This search targets a mean nearest-neighbour distance of 2.06 Å (within 0.01 Å) for BaNaCeAsO6 (F-43m), varying the biaxial strain in the (001) plane. All runs use PET-OMat-S in UPET. Runs can be performed at -4.5, -3, -1.5 and 0 %, but not at any intermediate setting.

The first calculation, at -1.5 %, yields 2.10 Å. Given that stretching a crystal usually moves its atoms apart, we step from a result that is too high to -3 %. There we find 2.08 Å.

By a linear estimate the target lies near -4.5 %. The nearest setting we can use is -4.5 %, which gives 2.06 Å. This is within the tolerance, so the search ends here after three runs.